# Finding the thickness of a film with (110) faces that gives GaP (zinc blende) a set electron affinity

Target: an electron affinity of 4.47 eV for GaP (zinc blende), within 0.01 eV. Calculations with PBEsol+D3(BJ) in GPAW search over thickness of a film with (110) faces. The search is limited to runs at 5.8, 9.6, 13.5 and 17.3 Å.

Run one: 17.3 Å, with 4.36 eV. The first run used the extreme setting and gave a value that is too low, so only settings on one side remain. The next is 13.5 Å, which gives 4.47 eV. The result lies within tolerance, and the search is complete after two runs.